# Choosing one of the films that contain chlorine by its electron affinity

My aim was to find a crystal among 11 films that contain chlorine with an electron affinity of 0.915 eV, allowing a deviation of 0.060 eV. Each candidate was calculated separately with HSE06@PBE in GPAW 26.7.0. For the geometry of each crystal I used structures relaxed earlier with PBEsol. The table below lists the band gap of each candidate, taken from earlier calculations.

```
candidate         crystal structure                   film  band gap (eV)
NaClO4(001)                    Cmcm                 14.2 Å            7.6
K3S2Cl3O7(010)                    –  8 Å, S at the surface            4.7
Na3Li3I2Cl4(110)               P2/m                  3.5 Å            4.6
Na2MgCl4(100)                  Pbam                 10.3 Å            5.2
K2BrCl(11-20)                  R-3m                  9.0 Å            5.2
Ca2SbCl(11-20)                 P3m1                  6.9 Å            1.6
Sr2CN2Cl2(010)                 C2/m                  8.5 Å            4.3
CsCl(001)                 rock salt                  6.9 Å            5.9
NaClO3(001)                  P2_1/m                  6.2 Å            6.9
NaCl(001)                 rock salt                 14.0 Å            6.4
Ca2NCl(11-20)                  R-3m                  5.4 Å            1.5
```

My choice was guided by a trend in earlier results for films that contain chlorine: those with a larger band gap mostly have a smaller electron affinity. For K3S2Cl3O7(010), the first candidate, I got an electron affinity of 2.257 eV. The value was too high. I therefore picked NaClO3(001), with a larger band gap of 6.9 eV, and got 0.952 eV. This crystal matches the target of 0.915 eV within the tolerance, which ended my search.